The aim here is to find the biaxial strain in the (100) plane at which Zr3HfO8 (I-42m) has a volume per atom of 11.48 Å³, within 0.02 Å³, using r2SCAN calculations in VASP 6.6.1. No intermediate settings are available, as runs are limited to -0.75, 0, +0.75 and +1.5 %.

Starting at 0 % gives a value of 11.22 Å³. Because stretching a crystal usually gives it more volume and the current value is too low, the workflow selects +0.75 % as the next setting. It returns 11.35 Å³. A straight line through the last two runs reaches the target at about +1.50 %. The nearest available setting is +1.5 %, which gives 11.48 Å³. The result is close enough to 11.48 Å³, and the search stops here after three runs.